# InP (zinc blende): tuning the volume per atom through the biaxial strain in the (110) plane

The target is a volume per atom of 26.33 Å³ for InP (zinc blende), with a tolerance of 0.08 Å³. The setting to be varied is the biaxial strain in the (110) plane. All runs use vdW-DF-cx in SIESTA. The choice of setting is limited. A run can be made at -1.2, 0, +1.2 and +2.4 % only.

At +2.4 %, the starting point, the value is 26.96 Å³. So far the result is too high. It is known that stretching a crystal usually gives it more volume. The search therefore moves to 0 %. The value there is 26.11 Å³. The target lies between the results at 0 % and +2.4 %. The next run is therefore at +1.2 %, between the two. It gives 26.53 Å³. The target of 26.33 Å³ falls between the results of 0 % and +1.2 %, which are adjacent settings. Both miss the tolerance. We therefore report +1.2 % as the closest, with 26.53 Å³. A linear estimate gives about +0.6 % for the target.